Here the target is a mean nearest-neighbour distance of 2.85 Å, within 0.05 Å. There are 16 crystals of three elements to choose from. We work through them one at a time with PBEsol in VASP 6.6.1. The mean atomic mass of each candidate is known in advance. Here it is.

```
candidate,mean atomic mass (u)
LuPO4 (I4_1/amd),45.0
LaNbS4 (C2/c),60.0
CuPdSb2 (P-3m1),103.4
Na2Ag4S3 (C2/m),63.7
YGa3N4 (P3m1),44.3
Li2InCd (F-43m),60.3
RbTa2O5 (Cmmm),65.9
KAl9Co2 (P6/mmm),33.3
MnCoPt2 (P3m1),126.0
YTaSe4 (P2/c),97.6
TbYAl4 (P6/mmm),59.3
TiVO4 (Cmmm),27.1
BaZnSi (P6_3/mmc),76.9
AlB5N6 (P3m1),13.8
ZnSO4 (Pnma),26.9
Al9Ni2Pt (P4/mmm),46.3
```

In crystals of three elements, mean atomic mass and mean nearest-neighbour distance mostly move together. Those with a higher mean atomic mass tend to have a larger mean nearest-neighbour distance. We choose with this in mind.

1. Our first choice is LaNbS4. The calculation gives 2.45 Å.
2. The result is below the target. We move to BaZnSi, with a higher mean atomic mass of 76.9 u. Its result is 2.81 Å.

The search ends here. This crystal is the one.